Which strain along [010] under uniaxial stress brings the minimum direct gap of Ta3SbO10 (Pm) to 1.59 eV? We accept anything within 0.02 eV. To find out, we run PBE in Quantum ESPRESSO. Nothing between the listed points is computed. The available settings are 0, +0.75, +1.5 and +2.25 %.

Start with 0 %. The value comes out at 1.74 eV.

With the extreme setting yielding an excessive value in the first run, the remaining candidates all lie on a single side. The subsequent calculation at +0.75 % returns 1.60 eV.

This is close enough to 1.59 eV. We are done, after two runs.